Among 12 crystals that contain lithium, the one with a refractive index of 1.636, within 0.040, is sought. The refractive index is calculated for one candidate at a time, with r2SCAN+D3(BJ)-ATM in the unnamed plane-wave code. Earlier calculations give the following values of band gap for the candidates.

```
candidate            band gap (eV)
LiCl (rock salt)               7.4
LiTaO3 (R3c)                   4.4
Li2O (antifluorite)            5.8
Li2ClF (P4/mmm)                7.3
Li4Cl3F (Pm-3m)                6.6
LiO (P6_3/mmc)                 2.9
KLiNb2O6 (R3m)                 3.0
Li4AsH (I4_1/a)                1.3
Li4ClF3 (Pm-3m)                8.6
LiF (rock salt)               10.5
LiNbO2 (P6_3/mmc)              1.9
LiTa2AgO6 (R3)                 2.8
```

It has been found for crystals that contain lithium that, where the band gap is larger, the refractive index is mostly lower. This guides the search. The first choice is Li4AsH, with a result of 2.479. The value is too high. The next candidate, Li4Cl3F, has a larger band gap (6.6 eV). For it, 1.630 is obtained. The target of 1.636 is met by this crystal. The search stops here.